I looked for the biaxial strain in the (001) plane that brings the in-plane stress of NbWMoSi6 (Fmm2) to 11.55 GPa, within 1.00 GPa, using PBEsol in VASP 6.6.1. Keep in mind that runs are only possible at -2.4, -1.2, +1.2 and +2.4 %, so the answer has to be one of those settings.

First run: -1.2 %, giving -7.09 GPa. As the value is too low and more stretching needs more tensile stress, the search shifts to +2.4 %. That run gave 11.38 GPa. This one is inside the tolerance, which ends the search.